## Matching a set elastic constant C11 within a group of crystals of space group F-43m

This search covers 13 crystals of space group F-43m. The goal is an elastic constant C11 of 126 GPa, within 6 GPa. Candidates are calculated one at a time with MACE-MPA-0 in MACE.

The volume per atom of each candidate was calculated earlier. The next table gives these values.

\begin{tabular}{lr}
\hline
candidate & volume per atom (Å³) \\
\hline
NiCu2Sn & 13.823 \\
CrCoCuPb & 15.269 \\
Sc2InPd & 19.543 \\
InNi2Cu & 13.498 \\
CoAg2Sn & 16.881 \\
MnGaAgPt & 15.652 \\
GaFeNiPt & 13.646 \\
ErNi4Ag & 14.006 \\
KBaNbPbO6 & 14.976 \\
HfSiO4 & 23.396 \\
Ta4AlTe4Se4 & 25.753 \\
TiNi4PbO8 & 11.335 \\
ZrNi4Cu & 12.865 \\
\hline
\end{tabular}

We know something about crystals of space group F-43m from earlier results. When their volume per atom rises, their elastic constant C11 mostly falls. So a candidate with a larger volume per atom likely has a lower elastic constant C11.

The first candidate is ErNi4Ag. Its elastic constant C11 comes out as 217 GPa. Too high. We move to a larger volume per atom and choose HfSiO4 (23.396 Å³). The result is 126 GPa. This crystal meets the tolerance. The search ends after two runs.